For Ni2SiGe (P2_1/m), the in-plane stress depends on biaxial strain in the (100) plane. Which value gives -1.6 GPa, within 0.3 GPa? PBEsol calculations in SIESTA decide. The choice of settings is fixed. Calculations can be done at -1.6, -0.8, +0.8 and +1.6 %, and at no other values.

The search begins at -1.6 %, with a result of -3.0 GPa. We know that more stretching needs more tensile stress. The current value is too low. This points to -0.8 % as the next setting. The result is -1.5 GPa. Close enough. The target of -1.6 GPa is reached, and the search ends after two runs.